Which of these 10 films that contain gallium has an ionisation energy of 5.6 eV, within 0.1 eV? The ionisation energy is calculated for one candidate at a time with HSE06 in VASP. Relaxation of the structures was done separately, with PBEsol.

Earlier calculations give the band gap for each candidate:

\begin{tabular}{lrrr}
\hline
candidate & crystal structure & film & band gap (eV) \\
\hline
Ga3Sb2As(100) & Imm2 & 8.4 Å & 1.4 \\
GaTlAsP(11-20) & R3m & 8.3 Å & 1.5 \\
Al2GaSb3(11-20) & P3m1 & 8.7 Å & 1.3 \\
Al4GaAs5(100) & I-4 & 9.0 Å & 1.1 \\
AlGaInP3(11-20) & P3m1 & 4.0 Å & 2.7 \\
GaAlAs2(11-20) & P3m1 & 6.0 Å & 1.5 \\
GaSb(110) & – & 9 Å, Sb at the surface & 1.2 \\
Ga3SbAsP(010) & Imm2 & 4.1 Å & 1.6 \\
Ga2AsP(110) & – & 8 Å, As at the surface & 1.6 \\
GaAgTe2(110) & I-42d & 8.9 Å & 2.0 \\
\hline
\end{tabular}

In earlier results for films that contain gallium, the ionisation energy was mostly higher where the band gap was larger. This helps decide which candidate to try. First up is GaSb(110), with an ionisation energy of 4.9 eV. The last result sits below the target. Next comes GaAgTe2(110), with its larger band gap of 2.0 eV, and it gives 5.7 eV. That matches 5.6 eV within the tolerance, so this is our crystal.